Runs with PBEsol in GPAW are used to find a crystal with a maximum gap near the Fermi level of 0.917 eV, within 0.100 eV. There are 10 point defects in crystals that contain oxygen to choose from, and they are calculated one at a time.

Earlier calculations give the change in volume per atom for every candidate. They are listed below.

<table>
<tr><th>candidate</th><th>crystal structure</th><th>defect</th><th>change in volume (%)</th></tr>
<tr><td>NaRhO2</td><td>R-3m</td><td>25% Mg, −3% biaxial strain in the (0001) plane</td><td>-2.3</td></tr>
<tr><td>K2NbBiO6</td><td>Fm-3m</td><td>Zr-doped, cell of 40 atoms</td><td>0.0</td></tr>
<tr><td>HfSiO4</td><td>I4_1/amd</td><td>Pb-doped, cell of 36 atoms</td><td>1.2</td></tr>
<tr><td>BaSrTi2O6</td><td>Amm2</td><td>8.33% F</td><td>0.6</td></tr>
<tr><td>Mg2P2O7</td><td>C2/m</td><td>25% Ge</td><td>4.3</td></tr>
<tr><td>GeO2</td><td>rutile</td><td>6.25% F</td><td>3.5</td></tr>
<tr><td>TiSi2O6</td><td>C222</td><td>Ta-doped, cell of 36 atoms</td><td>0.7</td></tr>
<tr><td>Zr3HfO8</td><td>Pmm2</td><td>Y-doped, cell of 24 atoms</td><td>2.1</td></tr>
<tr><td>ZnO</td><td>zinc blende</td><td>6.25% H</td><td>0.3</td></tr>
<tr><td>ZrHfTiGeO8</td><td>Pm</td><td>12.5% N</td><td>1.6</td></tr>
</table>

Within point defects in crystals that contain oxygen, the maximum gap near the Fermi level is mostly larger where the change in volume per atom is larger. This rule from earlier results directs the search. The first candidate is ZrHfTiGeO8 with 12.5% N. Its maximum gap near the Fermi level comes out as 0.804 eV. The value is below the target. The next candidate should have a larger change in volume per atom. GeO2 with 6.25% F has 3.5 %, and it gives 0.888 eV. This value is close enough to the target. No further crystal is checked.